For GaSb (zinc blende), the task is to find the biaxial strain in the (001) plane at which the strain normal to the plane comes to 1.55 %, give or take 0.20 %. The runs were done with PET-OMat-S in UPET. One thing to be aware of is that the setting cannot be varied freely. Runs are possible at -2, -1, +1 and +2 % and at no other values.

I started at +2 %, which gives -1.78 %. The current result is too low, and a crystal that is stretched in a plane usually gets thinner across it. Putting those two together, the next setting to try was -1 %. It gave 0.78 %. A linear estimate from the last two runs suggests -1.9 %. I ran the nearest available setting, -2 %, and got 1.63 %. This is close enough to the target of 1.55 %, and the search ends after three runs.